Finding the biaxial strain in the (0001) plane that gives SiP2O7 (P6_3/m) a chosen volume per atom

Calculations with MACE-MPA-0 in MACE are used to find the biaxial strain in the (0001) plane at which the volume per atom of SiP2O7 (P6_3/m) comes to 11.81 Å³, within 0.04 Å³. Only the settings -2, -1, 0, +1 and +2 % are available for runs.

At 0 %, the first run yields 12.02 Å³. It is known that stretching a crystal usually gives it more volume. As the value obtained so far is too high, the search moves to -2 %, and the result there is 11.61 Å³. Drawing a straight line through the two latest points puts the target at roughly -1.0 %. At -1 %, the nearest available setting, the result is 11.81 Å³. This is within the tolerance of the target, so the search ends after three runs.